## Crystals of space group Cm screened for a given formation energy

Sought is a crystal among 11 crystals of space group Cm whose formation energy is -0.68 eV/atom (within 0.05 eV/atom). Candidates are calculated one after the other with PBEsol, using Quantum ESPRESSO 7.5.

For reference, volume per atom is listed below for all candidates, taken from calculations made earlier.

```
candidate    volume per atom (Å³)
Cr5Te5S3                   21.514
Al6SbAs4P                  23.398
CdHg3Te4                   34.683
YSc2AlN4                   11.400
Ga3Sb3As4P2                23.438
AlInTlAs3                  26.875
YAl2GaN4                   12.436
Al2InB3N6                   8.730
SiGeN2O                    12.824
V2W2B3C                     9.389
AlInBAs3                   20.880
```

Previous calculations on crystals of space group Cm mostly show a higher formation energy for those with a larger volume per atom. The search was guided accordingly.

The search is started with Ga3Sb3As4P2. Its formation energy is found to be -0.06 eV/atom.

With the result above the target, SiGeN2O is calculated next, as its volume per atom of 12.824 Å³ is smaller. This yields -1.21 eV/atom.

Since the value is too low, a larger volume per atom is looked for. AlInBAs3 (20.880 Å³) is chosen and gives -0.07 eV/atom.

Search outcome: no match. According to the guiding rule and the values computed so far, the wanted crystal should have a volume per atom in the range 12.824 Å³ to 20.880 Å³. No candidate left untested falls within this range. The closest value, -1.21 eV/atom, was given by SiGeN2O.